**Finding the biaxial strain in the (001) plane that gives SiC (zinc blende) a chosen strain normal to the plane**

This part searches for a value of the biaxial strain in the (001) plane that brings the strain normal to the plane of SiC (zinc blende) to −1.264 %. Results within 0.100 % count as a match. The method is Tersoff, and the program is LAMMPS. Runs are possible only at the following settings: -2.4, -1.2, +1.2 and +2.4 %.

A first run is made at +1.2 %. It gives −0.642 %. So far the result is too high. Since a crystal that is stretched in a plane usually gets thinner across it, the next setting should be +2.4 %. The run with +2.4 % gives −1.276 %. The target of −1.264 % is met within the tolerance. The search took two runs.